Exercise: the share of Zn replaced by Mg that gives ZnSe (zinc blende) a chosen effective electron mass

At what share of Zn replaced by Mg is the effective electron mass of ZnSe (zinc blende) equal to 0.158 mₑ, within 0.005 mₑ? We answer with WC runs in Quantum ESPRESSO. The available settings are limited to 0, 25, 50, 75 and 100 %.

We begin at 100 % and obtain 0.184 mₑ. An end setting was used first and its value is too high. Only one side is left to search, and 75 % comes next, with 0.161 mₑ. This matches 0.158 mₑ within the tolerance, which ends the search.